The aim is to find the share of Sn replaced by Si at which Sn (diamond) has a bulk modulus of 54.79 GPa, within 3.00 GPa. The bulk modulus is calculated with PBEsol in VASP. The available settings are limited to 0, 37.5, 50, 87.5 and 100 %.

At 87.5 %, the first run yields 83.84 GPa. Being above the target, this result alone does not show which way to move. A run at 100 % gives 93.72 GPa. Drawing a straight line through the last two results gives about 51 % for the target. We use 50 %, the nearest available setting, and obtain 61.42 GPa. A linear estimate from the last two runs places the target near 40 %. The closest setting that can be run is 37.5 %, and it gives 54.80 GPa. The target value 54.79 GPa is reached within the tolerance, which ends the search.